Thickness of a film with (010) faces as a control on the band gap of Mg4TeSe3 (Cm)

I sought the thickness of a film with (010) faces at which the band gap of Mg4TeSe3 (Cm) comes to 3.035 eV with a tolerance of 0.020 eV, running LDA calculations in SIESTA at several settings. I did not relax the structures with the method used for the properties but beforehand, with PBEsol. Calculations are available only at the following settings: 4.3, 6.5, 8.6 and 10.8 Å.

The first run, at 8.6 Å, gives 2.647 eV. As the value is too low and its dependence on the setting is not yet known, I made a second run at 10.8 Å. It gives 2.568 eV. I reversed course and ran at 6.5 Å, on the other side, because the previous step had gone the wrong way. The result there is 2.673 eV. Since the last change brought the value closer but not close enough, I went further, to 4.3 Å, where the result is 3.030 eV. This meets the target of 3.035 eV within the tolerance, which concludes the search.